Among 11 crystals that contain gallium, we want one with a minimum direct gap of 1.4 eV, give or take 0.1 eV. The calculations use PW91 in GPAW and treat one candidate per run. The table below lists the mean atomic mass of each candidate, which is already known.

```json
[
  {"candidate": "AlGa3P4 (Pmm2)", "mean atomic mass (u)": 45},
  {"candidate": "ScGaN2 (R-3m)", "mean atomic mass (u)": 36},
  {"candidate": "AlGaS3 (Cm)", "mean atomic mass (u)": 39},
  {"candidate": "GaP (zinc blende)", "mean atomic mass (u)": 50},
  {"candidate": "AlGa2N3 (P3m1)", "mean atomic mass (u)": 35},
  {"candidate": "Ga3As2P (Imm2)", "mean atomic mass (u)": 65},
  {"candidate": "Al2GaP3 (Imm2)", "mean atomic mass (u)": 36},
  {"candidate": "AlGa2As3 (P3m1)", "mean atomic mass (u)": 65},
  {"candidate": "AlGaSbP (R3m)", "mean atomic mass (u)": 62},
  {"candidate": "AlGaSe3 (Cm)", "mean atomic mass (u)": 67},
  {"candidate": "Ga2AsP (R3m)", "mean atomic mass (u)": 61}
]
```

For crystals that contain gallium, earlier results suggest that the minimum direct gap is mostly smaller when the mean atomic mass is higher. The choice of candidates follows this trend. The first candidate is Al2GaP3, and its minimum direct gap comes out as 2.0 eV. Since the value is too high, we pick GaP, whose mean atomic mass is higher at 50 u. The calculation gives 1.4 eV. Since this matches 1.4 eV within the tolerance, the search ends with this crystal.